The task is to determine the biaxial strain in the (001) plane that brings the band gap of MgO (rock salt) to 4.468 eV, allowing a deviation of 0.020 eV. Each run is a PBE calculation in Elk. The geometries used here come from an earlier relaxation with PBEsol. Consider only 0, +1, +2 and +3 %, since runs at any other setting are not possible here.

At 0 %, the calculation yields 4.758 eV. The first value is too high, and it was obtained at an end of the range. Only one direction is left. Setting +1 % gives 4.610 eV. Drawing a straight line through the last two results puts the target near +2.0 %. The closest setting available is +2 %. It gives 4.460 eV. Since this agrees with the target 4.468 eV within the tolerance, the search stops here.